Tuning the lattice parameter a of ZrGe2SnO6 (R3m) by changing the pressure

In this example we wanted to know at which pressure the lattice parameter a of ZrGe2SnO6 (R3m) reached 5.668 Å, within 0.002 Å. We answered this with LDA calculations in CP2K. We restricted ourselves to 0, 3, 6 and 9 GPa, because no calculations could be carried out at any other setting.

We started at 6 GPa and got 5.651 Å. We were too low at this stage. Since pressure usually shortens the lattice parameters, we moved to 0 GPa, on the side that should correct this. That run gave 5.691 Å.

A straight line through the last two runs reached the target at about 3.4 GPa. The nearest setting available was 3 GPa, which gave 5.669 Å. This was within the tolerance, so the search stopped here.

For reference, every run from the steps above is collected here in the order it was carried out.

| pressure (GPa) | a (Å) |
|---|---|
| 6 | 5.651 |
| 0 | 5.691 |
| 3 | 5.669 |